**Locating a prescribed density of states near the Fermi level among films that contain molybdenum**

The task is to identify, among 10 films that contain molybdenum, one with a density of states near the Fermi level of 0.774 states/eV per atom within 0.020 states/eV per atom. Calculations with PBE in VASP are carried out for one candidate at a time.

The table below records the mean nearest-neighbour distance of the candidates, taken from earlier calculations.

| candidate | crystal structure | film | mean nearest-neighbour distance (Å) |
|---|---|---|---|
| WMoC2(10-10) | P-3m1 | 10.1 Å | 2.1550 |
| IrMo(110) | Pmma | 8.2 Å | 2.6130 |
| WMoSi3Ge(110) | P4mm | 6.9 Å | 2.5457 |
| Mo2C(010) | Pbcn | 9.1 Å | 2.0810 |
| MoO2(001) | P4_2/mnm | 4.8 Å | 1.8819 |
| TiMoSi2(100) | – | 8 Å, Ti at the surface | 2.4462 |
| Rh3Mo(0001) | P6_3/mmc | 4.4 Å | 2.5362 |
| Mo2AsP(100) | Pmn2_1 | 9.9 Å | 2.4346 |
| MoP(11-20) | WC type | 6.5 Å | 2.4119 |
| W2Mo(010) | Fmmm | 4.5 Å | 2.5976 |

The choice among the candidates draws on earlier results for films that contain molybdenum, in which those with a larger mean nearest-neighbour distance mostly also have a higher density of states near the Fermi level.

The first candidate is Mo2C(010), whose density of states near the Fermi level comes out as 0.715 states/eV per atom.

The last result is too low, so a crystal with a larger mean nearest-neighbour distance was taken next: MoP(11-20), with a mean nearest-neighbour distance of 2.4119 Å. It gave 0.780 states/eV per atom.

This identifies the crystal sought, and no further candidates need to be examined.